We determine the biaxial strain in the (001) plane at which the Fermi velocity of TaW2 (Fmmm) reaches 7.79 ×10⁵ m/s to within 0.02 ×10⁵ m/s, using r2SCAN calculations in the unnamed plane-wave code. Runs are available exclusively at -0.75, 0, +0.75 and +1.5 %, and no intermediate settings were examined.

The first calculation, at +1.5 %, gives 7.40 ×10⁵ m/s.

With the extreme setting yielding an insufficient value in the first run, the remaining candidates all lie on a single side. The subsequent calculation at 0 % returns 7.68 ×10⁵ m/s.

A straight line through the last two runs reaches the target at approximately -0.59 %. The nearest available setting, -0.75 %, gives 7.78 ×10⁵ m/s.

As this matches 7.79 ×10⁵ m/s within the tolerance, the procedure is complete after three runs.